**Tuning the mean nearest-neighbour distance of Mg4Ta2O9 (P-3c1) by biaxial strain in the (11-20) plane**

The question here is which biaxial strain in the (11-20) plane gives Mg4Ta2O9 (P-3c1) a mean nearest-neighbour distance of 1.960 Å, within 0.001 Å. We calculate the mean nearest-neighbour distance with PBEsol, using VASP 6.6.1. Only the settings -2, -1, 0, +1 and +2 % are open to us for calculations.

We start at 0 % and obtain 1.968 Å.

So far the result is too high. We know that stretching a crystal usually moves its atoms apart. This points to -1 %, which yields 1.960 Å. The result falls within the tolerance, so no further run is needed.